**Tuning the lattice parameter a of Al2PN (R3m) by share of Al replaced by Si**

At which share of Al replaced by Si does Al2PN (R3m) have a lattice parameter a of 3.436 Å, within 0.002 Å? To be answered by PBEsol calculations in Quantum ESPRESSO. Runs are available only at 0, 7.14, 12.5 and 25 %.

First run at 12.5 % gives 3.430 Å. Below target, direction unknown from one point. Second run at 7.14 % gives 3.436 Å. The result is close enough to 3.436 Å. Search ends.